Adjusting the strain along [100] under uniaxial stress to bring SiO2 (rutile) to a target band gap

Search for the strain along [100] under uniaxial stress that brings the band gap of SiO2 (rutile) to 5.493 eV, within 0.007 eV, using PBEsol calculations in ABINIT. We are restricted to -1, 0, +1 and +2 %. Any other setting cannot be run.

Starting at +1 % gives 5.393 eV. That is below the target. With only one point the direction is unclear, so a second run at -1 %, giving 5.497 eV. This is close enough to 5.493 eV, so the search ends here, after two runs. By interpolation between the runs, the setting for exactly 5.493 eV is about -0.92 %.